Determination of the strain along [11-20] under uniaxial stress at which HfTiCN (R3m) attains a target volume per atom

The question addressed was at which strain along [11-20] under uniaxial stress the volume per atom of HfTiCN (R3m) attains 11.088 Å³, within 0.006 Å³. It was answered by PBE calculations performed with CP2K. The accessible settings are restricted to -1, -0.5, 0, +0.5 and +1 %, and no runs are possible at any other value.

A first calculation was made at -0.5 %, yielding 10.994 Å³.
A value that is too low has been obtained up to this point. Since stretching a crystal usually gives it more volume, the setting +0.5 % is selected next, and the result is 11.059 Å³.
According to a straight line through the last two runs, the target lies at about +0.95 %. The closest setting available, +1 %, gave 11.091 Å³.
The tolerance is met, and the search is concluded with three runs in total.